This search looked for a crystal among 13 crystals that contain magnesium whose Debye temperature was 442.72 K to within 20.00 K. Each candidate was calculated separately with PBEsol in VASP 6.6.1.

Values of mean nearest-neighbour distance for each candidate, taken from earlier calculations, were as follows.

\begin{tabular}{lrr}
\hline
candidate & structure & mean nearest-neighbour distance (Å) \\
\hline
Mg3Ag2Se4 & P-43m & 2.621 \\
Mg2SiGeN4 & Pc & 1.859 \\
Mg2ZnCdS2O2 & Pm & 2.095 \\
Mg2ZnCdO4 & P3m1 & 1.993 \\
MgBe3O4 & Pm & 1.668 \\
BaMgSi & P4/nmm & 3.002 \\
Mg3CdTe2Se2 & Pmmm & 2.846 \\
Mg5ZnSe6 & Cmmm & 2.690 \\
MgHgS2 & P3m1 & 2.479 \\
Mg2SiSe4 & spinel & 2.420 \\
Mg4Te3S & Pm-3m & 2.879 \\
MgIn2O4 & spinel & 2.074 \\
LiMg & WC type & 3.093 \\
\hline
\end{tabular}

Among crystals that contain magnesium, a larger mean nearest-neighbour distance had mostly gone with a lower Debye temperature in earlier results, and the choice was guided by this.

1. The first candidate was BaMgSi, with a Debye temperature of 279.69 K.
2. The value was too low. The search moved to a smaller mean nearest-neighbour distance with Mg3Ag2Se4 (2.621 Å), which gave 190.12 K.
3. Contrary to the rule of thumb, Mg3Ag2Se4 moved the result away from the target. This showed that mean nearest-neighbour distance alone did not decide the outcome, and the search went on. To bring the value up toward the target, MgIn2O4 was taken next for its smaller mean nearest-neighbour distance of 2.074 Å. The result was 452.21 K.

This crystal met the tolerance, and the search ended with it. In total, three runs were made.